## Search among films with (010) faces that contain silicon for a target work function

Sought: one of 10 films with (010) faces that contain silicon with a work function of 3.63 eV, within 0.06 eV. Candidates are calculated one at a time with PBEsol in VASP 6.6.1.

Earlier calculations provide the mean nearest-neighbour distance listed below for each candidate.

| candidate | crystal structure | film | mean nearest-neighbour distance (Å) |
|---|---|---|---|
| NiPdSiGe(010) | Pmc2_1 | 11.8 Å | 2.35 |
| ZrNiSi2(010) | Pmn2_1 | 11.3 Å | 2.43 |
| SrHfRu4Si4(010) | C2/m | 8.3 Å | 2.46 |
| CoNiSi2(010) | Pmn2_1 | 10.3 Å | 2.26 |
| Pt2SiGe(010) | P2_1/m | 7.3 Å | 2.40 |
| TiSi(010) | Cmmm | 16.5 Å | 2.62 |
| Ni2SiGe(010) | P2_1/m | 5.1 Å | 2.26 |
| Ba2Si3Ge(010) | Imm2 | 7.1 Å | 2.67 |
| ZrTiSi2(010) | P2_1/m | 3.7 Å | 2.52 |
| PdPtSi(010) | Amm2 | 9.3 Å | 2.42 |

The choice is guided by earlier results for films with (010) faces that contain silicon: a larger mean nearest-neighbour distance usually comes with a smaller work function. For SrHfRu4Si4(010), the first candidate, the work function is 4.29 eV. The value lies above the target, so TiSi(010) is chosen for its larger mean nearest-neighbour distance, 2.62 Å. It yields 3.66 eV. The result is within the tolerance. This crystal is the one sought, found after two runs.